### Finding the number of layers that gives SnSe2 (CdI2 type) a chosen minimum direct gap

Problem: find the number of layers for which the calculated minimum direct gap of SnSe2 (CdI2 type) lies within 0.002 eV of 0.924 eV. Method: PBE+D3(BJ), in VASP. Only the following settings are available for runs: 1, 2, 3 and 5 layers.

The run at 1 layer comes first and gives 1.112 eV. The result at the extreme setting exceeds the target, which leaves settings on a single side. Of these, 2 layers is the next to run, and it returns 0.925 eV. The value falls within the tolerance, so no further runs are needed. In all, the search took two runs.